### Tuning the mean nearest-neighbour distance of Sn (diamond) by biaxial strain in the (001) plane

At which biaxial strain in the (001) plane does the mean nearest-neighbour distance of Sn (diamond) come to 2.8212 Å, within 0.0010 Å? Calculations with PBEsol in VASP answer this. Runs are available only at the following settings: -1.5, -0.75, 0, +0.75 and +1.5 %.

The first run, at 0 %, gives 2.8317 Å.

Going to -0.75 % is the natural next step, because the value is too high and stretching a crystal usually moves its atoms apart. The run at -0.75 % gives 2.8251 Å.

A linear estimate from the last two runs points to about -1.19 %. The run is made at -1.5 %, the nearest available setting, and yields 2.8187 Å.

The search ends without a match. Settings -1.5 % and -0.75 % are neighbours, and the target of 2.8212 Å falls between their results, yet both miss the tolerance. The nearer one is -1.5 %, which gives 2.8187 Å. Drawing a straight line between the two results puts 2.8212 Å at roughly -1.21 %.